Problem: which of 10 films that contain arsenic has an electron affinity of 4.93 eV, within 0.05 eV? I calculate the electron affinity with SCAN in VASP 6.6.1, one candidate at a time. The structures used here had already been relaxed with r2SCAN. The table below shows the band gap for every candidate, taken from earlier calculations.

```
candidate         crystal structure   film  band gap (eV)
In2AsP(11-20)                   R3m  8.5 Å          1.296
B3Sb2As(100)                   Imm2  3.6 Å          1.139
GaAs(110)               zinc blende  4.0 Å          1.758
AlGa2As2P(010)                   Cm  5.9 Å          0.581
ZnSnAs2(110)                  I-42d  4.1 Å          1.013
AlIn2AsP2(010)                   Cm  6.2 Å          0.864
Al3Ga2As5(11-20)                R3m  8.0 Å          1.358
In3SbAsP(010)                    Cm  4.4 Å          1.642
Al2BAsP2(100)                  Imm2  3.7 Å          2.140
B3AsP2(11-20)                  P3m1  9.8 Å          0.695
```

I choose using a trend from earlier results for films that contain arsenic: where the band gap is larger, the electron affinity is mostly smaller.

The first candidate is GaAs(110). Its electron affinity is 3.64 eV. Too low. I move to a smaller band gap and choose AlGa2As2P(010) (0.581 eV), which gives 4.91 eV. This crystal is the answer, and I need no further candidates.